The question for HfTa5C6 (P-3m1) is which strain along [0001] under uniaxial stress gives a volume per atom of 11.02 Å³ within 0.01 Å³. Runs with PBEsol in VASP 6.6.1 settle it. The available runs cover -2.4, -1.2, 0, +1.2 and +2.4 % and no other settings.

The search begins at 0 %, which gives 11.15 Å³. The value so far is too high. Since stretching a crystal usually gives it more volume, the next run moves to −2.4 %. It gives 11.02 Å³. With this, the target is met and the search is complete.